Which of 12 films that contain calcium has a work function of 2.642 eV, within 0.050 eV? To answer this, I calculated the work function of one candidate after another with PBEsol in Quantum ESPRESSO 7.5.

For reference, the candidates and their mean nearest-neighbour distance, known from earlier calculations, are:

| candidate | crystal structure | film | mean nearest-neighbour distance (Å) |
|---|---|---|---|
| CaGeBP(100) | – | 8 Å, Ge at the surface | 2.1861 |
| Ca2MgSi2Pb(010) | – | 9 Å, Pb at the surface | 2.8175 |
| Ca2Au2Pb(100) | P4/mbm | 4.0 Å | 2.9377 |
| CaLi2(100) | I4/mmm | 5.7 Å | 3.2147 |
| Ca2GePbB2P2(100) | – | 8 Å, Pb at the surface | 2.2140 |
| Sr9Ca2(311) | – | 8 Å, Ca at the surface | 3.8789 |
| Ba2Ca5(100) | C2/m | 13.1 Å | 3.8158 |
| CaHgSb(10-10) | P-62m | 20.7 Å | 3.0318 |
| Ca2N(10-11) | R-3m | 9.1 Å | 2.3313 |
| CaCoAgAs2(100) | I-4m2 | 4.1 Å | 2.4272 |
| CaPd2Si2(100) | I4/mmm | 6.2 Å | 2.5148 |
| CaHg(110) | CsCl type | 15.8 Å | 3.1824 |

Among films that contain calcium, a larger mean nearest-neighbour distance has mostly gone with a smaller work function in earlier results, and I chose candidates accordingly.

The work function of CaLi2(100), the first candidate, is 2.935 eV.

To bring the result down, I turned to Ba2Ca5(100), which has a larger mean nearest-neighbour distance of 3.8158 Å. Its result is 2.661 eV.

The search therefore ends here, with this crystal as the one sought.